# Picking a crystal by mean nearest-neighbour distance from crystals that contain aluminium

I go through 11 crystals that contain aluminium one by one, calculating the mean nearest-neighbour distance with SevenNet-l3i5 in SevenNet 0.13.0, until one is within 0.02 Å of 2.40 Å.

The mean atomic mass of each candidate, known before the search:

```
candidate,structure,mean atomic mass (u)
Al5CoCu,Cm,36.77
Ti2AlN,R3m,34.18
AlNiIrRu,R3m,94.74
Al5Ni,I4/mcm,32.27
AlIr,CsCl type,109.60
Mg3AlGaO6,R3m,24.15
HfNbAlC,P3m1,77.60
Al2Co2Pt,I4/mmm,73.38
Al5As3P2,R3m,42.16
Al2CoCu2,R3m,48.00
TaAlGe2O6,P4/mmm,44.92
```

I go by a trend from earlier results for crystals that contain aluminium: the ones with a higher mean atomic mass mostly also have a larger mean nearest-neighbour distance. For AlIr, the first candidate, the mean nearest-neighbour distance is 2.61 Å. Too high. I switch to a lower mean atomic mass, choosing HfNbAlC at 77.60 u: 2.40 Å. This is the crystal I was looking for, and the search ends after two runs.